The question is what biaxial strain in the (001) plane brings the band gap of NaNbO3 (Pna2_1) to 3.00 eV, give or take 0.01 eV. It is settled by r2SCAN calculations in VASP 6.6.1. The structures had been relaxed beforehand with LDA. The choice is restricted to -1.5, 0, +1.5 and +3 %.

The first run, at 0 %, gives 3.15 eV. The value is above the target. With only one run the direction is unclear, so +3 % is tried next, giving 3.00 eV. That is within the tolerance, so the search ends here.